Finding the biaxial strain in the (001) plane at which Ti3Al2Cu2 (I4mm) reaches a target volume per atom

We want a volume per atom of 14.18 Å³ for Ti3Al2Cu2 (I4mm), within 0.03 Å³. The setting to change is the biaxial strain in the (001) plane. All runs are PBEsol calculations in VASP 6.6.1. The available settings are -4.5, -3, -1.5 and 0 %. Runs at any other setting are not possible.

The first setting is 0 %. It gives 14.53 Å³. From physics we know that stretching a crystal usually gives it more volume. The current value is too high, so we move to −3 %. The result is 14.18 Å³. It is within the tolerance. So two runs were enough to reach the target.